The aim was to find which of 12 crystals of space group P2/m that contain molybdenum has a mean nearest-neighbour distance of 2.734 Å to within 0.030 Å. Candidates were calculated one after another with UPET at the PET-OMat-S level.

The following table gives the known mean atomic mass for each candidate.

| candidate | mean atomic mass (u) |
|---|---|
| ZrNb2MoN4 | 53.63 |
| CoNiMo2Si8 | 44.52 |
| CrMo3N4 | 49.48 |
| TiNb2MoN4 | 48.21 |
| ZrHf2MoN4 | 75.02 |
| ZrW2Mo | 138.71 |
| CrWMoO9 | 39.65 |
| WMo3 | 117.92 |
| RuMoTe2Se2 | 101.69 |
| HfNb2MoN4 | 64.53 |
| W3Mo | 161.87 |
| ZrVMo2 | 83.52 |

For crystals of space group P2/m that contain molybdenum, earlier results indicate that the mean nearest-neighbour distance is mostly larger when the mean atomic mass is higher. This relation was applied in selecting the candidates.

A value of 2.772 Å was obtained for the first candidate, ZrW2Mo. A crystal with a lower mean atomic mass was required, since the result was too high. For WMo3, with 117.92 u, the calculation yielded 2.740 Å. This crystal is therefore the one that was sought, and the search was ended.